The question addressed here is at which thickness of a film with (100) faces the surface energy of NiRhAs (P4/nmm) reaches 1.749 J/m², within 0.002 J/m². It is answered by PBEsol calculations in GPAW. The set of settings at which runs are possible is limited to 3.6, 5.3, 7.1 and 8.9 Å.

Starting at 3.6 Å, the calculation returns 1.633 J/m². The search began at an extreme of the available settings. The value obtained there was too low, which leaves only settings on one side. Of these, 7.1 Å is taken next and gives 1.756 J/m². With the target between the values obtained at 3.6 Å and 7.1 Å, the next calculation is made at 5.3 Å, yielding 1.750 J/m². The result is within the tolerance, so the search is complete after three runs.